## Finding the pressure that gives Li2Ag4O3 (P-3m1) a chosen lattice parameter c

At which pressure does the lattice parameter c of Li2Ag4O3 (P-3m1) reach 13.39 Å, within 0.02 Å? Calculations with PBEsol in VASP 6.6.1 answer this. The choice is limited to 0, 2, 4, 6 and 8 GPa, since runs are possible only there.

The first result, at 0 GPa, is 13.77 Å. The value so far is too high. Since pressure usually shortens the lattice parameters, the next setting is 2 GPa, which gives 13.62 Å. Through the last two results, a straight line meets the target at about 5.1 GPa, so the next run is at 6 GPa. It gives 13.40 Å. This is within the tolerance, so the search ends after three runs.